### Finding a crystal with a given change in volume per atom among point defects in crystals that contain hafnium

The question here is which of 9 point defects in crystals that contain hafnium has a change in volume per atom of -6.08 %, within 0.20 %. The change in volume per atom is calculated with PBE+D3(BJ) in the unnamed plane-wave code, one candidate at a time.

Earlier calculations provide the distance to the site's neighbours for all candidates. They are collected here.

| candidate | crystal structure | defect | mean distance to neighbours (Å) |
|---|---|---|---|
| HfSeS | Cm | 5.56% Sb | 2.8673 |
| Hf2TeSe2S | P3m1 | 5.56% I | 2.9179 |
| HfTaSe3S | Cm | 25% Sb | 2.8578 |
| ZrHfTe2Se2 | P3m1 | I-doped, cell of 24 atoms | 2.9450 |
| HfSe2 | CdI2 type | 25% P | 2.5750 |
| ZrHfS4 | P2/m | As-doped, +2% biaxial strain in the (100) plane, cell of 24 atoms | 2.6894 |
| ZrHfSe2S2 | P3m1 | Br-doped, +2.4% biaxial strain in the (0001) plane, cell of 24 atoms | 2.8126 |
| HfTaTeSe3 | Pm | 12.5% Y | 2.7774 |
| HfTiSe2S2 | P2/m | 25% As | 2.6252 |

The choice is guided by what earlier results show for point defects in crystals that contain hafnium: where the distance to the site's neighbours is larger, the change in volume per atom is mostly larger as well.

1. For the first candidate, Br-doped ZrHfSe2S2, the change in volume per atom comes out as 1.11 %.
2. The value is too high, which points to a smaller distance to the site's neighbours. The next choice, HfSe2 with 25% P at 2.5750 Å, yields -6.19 %.

So this is the crystal that was looked for, and no further candidates need to be checked.